To find out at which biaxial strain in the (0001) plane the volume per atom of Al (hcp) equals 16.484 Å³ within 0.010 Å³, a series of PBEsol runs was made in the unnamed plane-wave code. We only have calculations at -1, -0.5, 0, +0.5 and +1 %, so those are the settings to choose from.

Starting at 0 %, we get 16.297 Å³.

So far the result is too low. We know that stretching a crystal usually gives it more volume, so the search moves to +0.5 %. That run gives 16.408 Å³.

A linear estimate from the last two runs points to about +0.84 %. We use +1 %, the closest setting available, and get 16.484 Å³.

This lands within the tolerance around the target of 16.484 Å³, so no further runs are needed.